Finding a crystal of the desired net spin moment per atom among films that contain chromium

The question was which of 10 films that contain chromium had a net spin moment per atom of 0.473 μB, within 0.040 μB. The net spin moment per atom was calculated with PBEsol in VASP, one candidate at a time.

The table below lists the mean nearest-neighbour distance of the candidates, taken from earlier calculations.

| candidate | crystal structure | film | mean nearest-neighbour distance (Å) |
|---|---|---|---|
| CrSb2(010) | Pnnm | 16.9 Å | 2.67 |
| CrFeTe2(11-20) | P-3m1 | 4.0 Å | 2.58 |
| NbCrO4(100) | I-4m2 | 3.9 Å | 1.88 |
| Ti2CrN3(001) | Immm | 13.2 Å | 2.03 |
| NbCrC(100) | P4/nmm | 6.2 Å | 2.00 |
| CrGeTe2(001) | Pnnm | 6.1 Å | 2.78 |
| Cr2SbAs(100) | Pmn2_1 | 3.6 Å | 2.46 |
| CrCo2Si(110) | Heusler | 7.9 Å | 2.33 |
| Nb2CrFe(110) | P4/mmm | 8.6 Å | 2.54 |
| TiCrN2(110) | P4/mmm | 6.2 Å | 2.04 |

Previous results had indicated that, among films that contain chromium, a larger mean nearest-neighbour distance usually meant a larger net spin moment per atom, and candidates were chosen with this in view.

Starting with CrGeTe2(001), the calculation gave 1.007 μB.

The result exceeded the target, and a candidate with a smaller mean nearest-neighbour distance was chosen, CrCo2Si(110) at 2.33 Å. This gave 0.635 μB.

A straight line through the two most recent results met the target at a mean nearest-neighbour distance of about 2.13 Å. Since TiCrN2(110) came nearest with 2.04 Å, it was taken next and gave 0.683 μB.

Against expectation, the result for TiCrN2(110) lay further from the target, showing that the mean nearest-neighbour distance was not all that counted. Further candidates followed. As the value was above the target, NbCrO4(100) was calculated next, having a smaller mean nearest-neighbour distance, 1.88 Å. It gave 0.500 μB.

This crystal matched the target, and the search was complete after four runs.